### Setting the volume per atom of Zr6CN3 (R3) through the biaxial strain in the (0001) plane

For Zr6CN3 (R3), I look for the biaxial strain in the (0001) plane at which the volume per atom comes to 13.793 Å³, within 0.050 Å³, using PET-MAD-S 1.6 in UPET. Keep in mind that the setup allows -4.5, -3, -1.5 and 0 % and nothing else.

The first run, at 0 %, gives 14.707 Å³. So far the value comes out too high. I choose -3 % next because stretching a crystal usually gives it more volume, and it gives 14.097 Å³. The linear estimate from the last two runs puts the target at about -4.5 %. At -4.5 %, the closest setting I can use, the value is 13.796 Å³. This meets the target 13.793 Å³ within the tolerance, so no further runs are needed.

You can find every run from above in this table, kept in the order in which I made them.

```
strain (%)  volume per atom (Å³)
0                         14.707
-3                        14.097
-4.5                      13.796
```